Among 13 crystals that contain yttrium, one is to be found whose Debye temperature equals 267 K within a tolerance of 20 K. The candidates are calculated one after another, with PBE in GPAW 26.7.0. For each candidate, the mean nearest-neighbour distance has been calculated previously. These values are collected in the table.

<table>
<tr><th>candidate</th><th>structure</th><th>mean nearest-neighbour distance (Å)</th></tr>
<tr><td>YAlO3</td><td>cubic perovskite</td><td>2.01</td></tr>
<tr><td>Y2MgB6</td><td>R-3m</td><td>2.09</td></tr>
<tr><td>YP</td><td>rock salt</td><td>2.83</td></tr>
<tr><td>Y2ZnSe4</td><td>spinel</td><td>2.62</td></tr>
<tr><td>YInAg</td><td>I4mm</td><td>3.03</td></tr>
<tr><td>LuY2B6</td><td>R-3m</td><td>2.14</td></tr>
<tr><td>Y4P2S3</td><td>P-43m</td><td>2.68</td></tr>
<tr><td>YB6</td><td>Pm-3m</td><td>1.83</td></tr>
<tr><td>LuYV2O8</td><td>I-4</td><td>1.84</td></tr>
<tr><td>YZr3</td><td>Cu3Au type</td><td>3.27</td></tr>
<tr><td>Y2ZnRh</td><td>P4/mmm</td><td>3.01</td></tr>
<tr><td>YScP2O8</td><td>I-4m2</td><td>1.68</td></tr>
<tr><td>Y2MgSe4</td><td>spinel</td><td>2.69</td></tr>
</table>

Earlier results for crystals that contain yttrium show that those with a larger mean nearest-neighbour distance mostly have a lower Debye temperature. This is used to guide the choice of the next candidate.

YP is calculated first. The result is 430 K.

Since the result exceeds the target, the next candidate should have a larger mean nearest-neighbour distance. YZr3 is chosen (3.27 Å), and 245 K is obtained.

A straight-line estimate gives a mean nearest-neighbour distance of approximately 3.22 Å for the target. Of the candidates left, YInAg lies nearest, at 3.03 Å, and a value of 220 K is found.

The outcome for YInAg moves away from the target, so the mean nearest-neighbour distance is seen to be an imperfect guide. The search is continued with the remaining candidates. As the result is too low, Y2ZnRh is taken next, its mean nearest-neighbour distance of 3.01 Å being smaller. The calculation gives 257 K.

This crystal meets the target within the tolerance, and no further candidates are examined after four runs.